The aim is to determine the share of O replaced by N for which Ga2O3 (C2/m) attains a lattice parameter b of 3.0581 Å, within a tolerance of 0.0010 Å. The calculations are carried out in VASP with PBEsol. Calculations are available only at the following settings: 0, 5.56, 8.33 and 16.67 %.

Starting at 0 %, the value obtained is 3.0502 Å.

At the extreme setting used first, the value was too low. This leaves only the settings on one side to be tried. The run at 8.33 % gives 3.0581 Å. At 8.33 % the result, 3.0581 Å, lies within the tolerance of the target, and the search ends after two runs.